## Tuning the band gap of Zn4S3O (P3m1) by biaxial strain in the (0001) plane

For Zn4S3O (P3m1), we look for the biaxial strain in the (0001) plane that gives a band gap of 0.85 eV within 0.02 eV. The band gap is calculated with PBEsol, using Quantum ESPRESSO 7.5. The available settings are -2, -1, 0, +1 and +2 %. Values between them cannot be run.

The first run, at 0 %, gives 0.74 eV.

Too low. A single run does not say which way to change the setting, so the next run is at -1 %. It gives 0.63 eV.

A straight line through the last two runs reaches the target at about +1.0 %. The nearest available setting is +1 %, and it gives 0.84 eV.

This result is within the tolerance, and the search ends after three runs.